Tuning the volume per atom of BP (zinc blende) by pressure

Calculations with PBEsol, run in Quantum ESPRESSO 7.5, were set up to find the pressure at which the volume per atom of BP (zinc blende) reached 11.25 Å³, give or take 0.05 Å³. Only a fixed set of settings was available for the simulations: 0, 5, 10 and 20 GPa.

At 0 GPa, the starting point, the result was 11.55 Å³. The value so far was too high. Since pressure lowers the volume per atom, the next run used 5 GPa, which gave 11.23 Å³. This result fell within the tolerance, so no further runs were needed. In all, the search took two runs.